### What strain along [100] under uniaxial stress gives TiNbV2O8 (Cmmm) the mean nearest-neighbour distance we want?

At which strain along [100] under uniaxial stress does the mean nearest-neighbour distance of TiNbV2O8 (Cmmm) reach 1.9881 Å, give or take 0.0007 Å? Calculations with CHGNet 0.3.0 in the chgnet package can answer that. Runs are possible at -1.5, -1, -0.5 and 0 %, and at no other settings.

We start at -1.5 % and get 1.9748 Å. The value so far is too low. Since stretching a crystal usually moves its atoms apart, the next setting to try is -1 %, which gives 1.9786 Å. A straight line through the last two runs reaches the target at about +0.25 %. The nearest available setting is 0 %, which gives 1.9881 Å. That is within the tolerance, so the search ends here after three runs.

All of the runs mentioned so far are collected below, in the order they were done.

| strain (%) | mean nearest-neighbour distance (Å) |
|---|---|
| -1.5 | 1.9748 |
| -1 | 1.9786 |
| 0 | 1.9881 |